Finding the biaxial strain in the (001) plane that gives KNbO3 (cubic perovskite) the volume per atom we want

To find the biaxial strain in the (001) plane at which the volume per atom of KNbO3 (cubic perovskite) comes to 13.75 Å³ (within 0.03 Å³), I did a series of PBE calculations with SIESTA 5.4.2. Runs are possible at 0, +1, +2 and +3 % and at no setting in between.

I started at 0 %, which gave 13.11 Å³. With the current value too low, and given that stretching a crystal usually gives it more volume, the sensible next step was +1 %. It produced 13.33 Å³. Going by a straight line through the last two points, about +2.9 % should hit the target. The nearest setting, +3 %, gave 13.77 Å³. With that, the target of 13.75 Å³ is met within the tolerance, and the search is done.